Screening of crystals of space group P3m1 that contain palladium for a target longitudinal speed of sound

Calculations with PET-OMat-S in UPET are performed on one candidate at a time to find which of 13 crystals of space group P3m1 that contain palladium has a longitudinal speed of sound of 3.884 km/s, within 0.070 km/s. For all candidates the mean atomic mass is available beforehand, as given below.

| candidate | mean atomic mass (u) |
|---|---|
| NiPd2PtSi2 | 87.13 |
| NiPdBiSb | 123.96 |
| InCuPd2 | 97.80 |
| Co10NiPd | 62.87 |
| CoNiPd2 | 82.62 |
| NiPdGe | 79.25 |
| CuPd2Sb | 99.54 |
| NiPd2WSi2 | 85.26 |
| Ag2PdSn | 110.22 |
| InCuAgPd | 98.16 |
| CoPdPt | 120.14 |
| Fe2Co7Pd | 63.06 |
| Ni3PdSiGe | 63.87 |

Among crystals of space group P3m1 that contain palladium, a higher mean atomic mass has been found in earlier results to go mostly with a lower longitudinal speed of sound, and the selection was guided accordingly.

1. The first candidate is NiPd2WSi2, for which a longitudinal speed of sound of 4.528 km/s is obtained.
2. The value is too high, and InCuAgPd, having a higher mean atomic mass of 98.16 u, is therefore examined. It gives 3.608 km/s.
3. A straight-line estimate through the latest two results gives a mean atomic mass of about 94.29 u. Of the candidates not yet calculated, InCuPd2 lies nearest, at 97.80 u, and yields 3.874 km/s.

This crystal is therefore the one that was sought, and the search was concluded after three runs.